The question here is simple: which biaxial strain in the (001) plane gives ScTaO4 (Cmc2_1) a band gap of 3.26 eV, to within 0.02 eV? We answer it step by step with PBEsol calculations in VASP. We are limited to a fixed set of settings here, namely 0, +1, +2 and +3 %, so no other values can be chosen.

Our first calculation is at +3 %. The result is 2.96 eV. Our first run sat at one end of the range of settings, and the value it gave was too low. The only way forward is towards the other end, so we try +2 % next and obtain 3.08 eV. The last step went the right way but not far enough, so we go further, to +1 %. This gives 3.26 eV. This lies within the tolerance, so the search is finished after three runs.